Screening crystals that contain barium for a specified shear modulus

One candidate at a time, the shear modulus of 11 crystals that contain barium is calculated with PBE in the unnamed plane-wave code until one comes to 15.94 GPa, within 3.00 GPa. Candidates and their formation energy, from prior calculations:

\begin{tabular}{lrr}
\hline
candidate & structure & formation energy (eV/atom) \\
\hline
BaSrPb2O6 & P4/mmm & -1.6074 \\
BaMnBiSb & I4/mmm & -0.5208 \\
Ba2TiRuO6 & P4/mmm & -2.4309 \\
KBa3Ru2O9 & P6\_3/mmc & -1.8288 \\
Ba2LaSbO6 & C2/m & -2.5897 \\
Ba2ScSbO6 & Fm-3m & -2.6523 \\
BaZrAg2Te4 & Cmm2 & -0.7500 \\
BaSr2MgGe2O8 & P-3m1 & -2.4460 \\
Ba4ZrHf2PbO12 & I4/mmm & -2.9010 \\
BaNaCuO2 & C2/c & -1.5443 \\
Ba2SiN2Cl2 & C2/m & -1.3908 \\
\hline
\end{tabular}

The choice follows a trend seen in earlier results for crystals that contain barium: where the formation energy is higher, the shear modulus is mostly lower.

First calculated: BaZrAg2Te4, at 8.73 GPa.

Too low. The next choice is BaNaCuO2, whose formation energy is lower at −1.5443 eV/atom. It yields 12.16 GPa.

From the last two points, a linear estimate points to a formation energy of roughly −2.4197 eV/atom. Ba2TiRuO6, with −2.4309 eV/atom, is the nearest candidate left. Its result is 92.88 GPa.

Linear estimate: formation energy about −1.5858 eV/atom. Nearest remaining candidate: BaSrPb2O6, at −1.6074 eV/atom. Result: 53.53 GPa.

The search ended without a match. The wanted crystal should have a formation energy between −1.6074 eV/atom and −1.5443 eV/atom. None of the untried candidates lies in this interval. Closest: BaNaCuO2, with 12.16 GPa.